### Which biaxial strain in the (001) plane gives the wanted mean nearest-neighbour distance for LaAlO3 (cubic perovskite)

To find the biaxial strain in the (001) plane that gives LaAlO3 (cubic perovskite) a mean nearest-neighbour distance of 2.025 Å (within 0.002 Å), I ran ABINIT 10.8.3 with PBEsol at several settings. We can only run it at -2, -1, 0, +1 and +2 %.

I started at 0 %. That gave 2.040 Å. The value so far is too high. We know that stretching a crystal usually moves its atoms apart. So I tried −1 % next. It gives 2.026 Å. This lies within the tolerance of the target. The search took two runs.